## Search over share of N replaced by C for a target lattice parameter c in Al3InN4 (Pm)

This search fixes the share of N replaced by C for which Al3InN4 (Pm) reaches a lattice parameter c of 5.664 Å, give or take 0.005 Å. Calculations: PBEsol, VASP 6.6.1. We can run the calculations only at 0, 6.25, 12.5 and 25 %.

Starting point 6.25 %. Result: 5.631 Å. That is too low, and one run does not show which way to go. A second run at 25 % gives 5.688 Å.

We fit a straight line to the last two runs, which hits the target near 17.1 %. The run at 12.5 %, closest to that, gives 5.661 Å. The result falls within the tolerance, and the search ends.

The following table collects the runs above in chronological order.

| share replaced (%) | c (Å) |
|---|---|
| 6.25 | 5.631 |
| 25 | 5.688 |
| 12.5 | 5.661 |